### Selecting one of the indium-doped crystals by its change in volume per atom

Goal: a change in volume per atom of 2.035 %, within 0.100 %. Candidates: 12 indium-doped crystals. Method: PBEsol in VASP, one candidate per run.

We already know the distance to the site's neighbours of every candidate from earlier calculations. Here they are.

```
candidate   crystal structure                                                               defect  mean distance to neighbours (Å)
SiGe2Sn                   R3m                                           In-doped, cell of 28 atoms                            2.575
ZnCu2GeTe4              I-42m                                           In-doped, cell of 32 atoms                            2.772
ZnHgSeS                  Pmm2                                           In-doped, cell of 32 atoms                            2.564
SnPb                     R-3m                                           In-doped, cell of 32 atoms                            3.374
BaSrAl8                  C2/m                                           In-doped, cell of 30 atoms                            2.773
GaN               zinc blende                                           In-doped, cell of 32 atoms                            2.113
ZnAl4Pd                  R-3m                                           In-doped, cell of 24 atoms                            2.755
Ga6SbAs5                 P3m1                                           In-doped, cell of 36 atoms                            2.612
SnGeSiC                   R3m                                           In-doped, cell of 28 atoms                            2.186
Mg5ZnO6                  C2/m                                           In-doped, cell of 24 atoms                            2.241
Si3Ge                    Pmm2    In-doped, +1% biaxial strain in the (100) plane, cell of 32 atoms                            2.531
BaAl4                  I4/mmm  In-doped, −1.5% biaxial strain in the (001) plane, cell of 25 atoms                            2.773
```

For indium-doped crystals, a larger distance to the site's neighbours mostly means a smaller change in volume per atom. We use this to choose the next candidate. For In-doped BaAl4, the first candidate, the change in volume per atom is 0.633 %. Since the result is too low, we choose a crystal with a smaller distance to the site's neighbours. This is In-doped Si3Ge, at 2.531 Å. Its result is 0.822 %. Below the target. Next candidate: In-doped SnGeSiC, with a smaller distance to the site's neighbours of 2.186 Å. Result: 1.934 %. From a straight line through the two most recent points, a distance to the site's neighbours of about 2.155 Å is expected to meet the target. Among those left, In-doped GaN (2.113 Å) is nearest, and its result is 1.985 %. That matches the target. The search stops here.